Screening crystals that contain gallium for a target Young's modulus

This search covers 10 crystals that contain gallium, and the aim is a Young's modulus of 122 GPa within 7 GPa. Candidates are calculated one by one with PET-OMat-S in UPET. The table below lists the mean nearest-neighbour distance for each candidate, taken from earlier calculations.

```
candidate             mean nearest-neighbour distance (Å)
Ga3CoCu (P3m1)                                      2.443
GaIn2As2P (Immm)                                    2.694
Al5GaSbP5 (Cm)                                      2.404
Y6ScGaN8 (C2/m)                                     2.359
Ga4Co6GeSn3 (C2)                                    2.481
Al2GaBN4 (Ama2)                                     1.735
Al5Ga2InAs2P6 (P1)                                  2.407
AlGaInSb3 (Imm2)                                    2.733
GaIn5As2P4 (P1)                                     2.520
La12AlGaAs2 (I4/mmm)                                3.444
```

For crystals that contain gallium, earlier results point to a link: a larger mean nearest-neighbour distance usually comes with a lower Young's modulus. The search uses this as a guide.

First in line is GaIn5As2P4, whose Young's modulus is 79 GPa. This is too low, so a crystal with a smaller mean nearest-neighbour distance is next: Y6ScGaN8, with 2.359 Å. It gives 234 GPa. According to a straight line through the last two points, a mean nearest-neighbour distance of about 2.475 Å should meet the target. The closest remaining choice, Ga4Co6GeSn3 at 2.481 Å, gives 125 GPa. Here the search stops, since this crystal meets the target within the tolerance.